## Adjustment of strain along [001] under uniaxial stress to reach a target density in TeSe3 (P4/mmm)

The aim is to determine at which strain along [001] under uniaxial stress the density of TeSe3 (P4/mmm) reaches 6.26 g/cm³, within 0.01 g/cm³. This is addressed with calculations at the LDA level in CP2K 2026.2. Calculations are available only at -0.8, 0, +0.8 and +1.6 %.

A first calculation at 0 % yields 6.32 g/cm³. The value obtained so far is too high. Since stretching a crystal usually lowers its density, the next setting is +0.8 %, which gives 6.29 g/cm³. A linear estimate from the last two runs places the target at about +1.60 %. The run is made at +1.6 %, the nearest available setting, and gives 6.26 g/cm³. This is within the tolerance of the target, and the search ends here.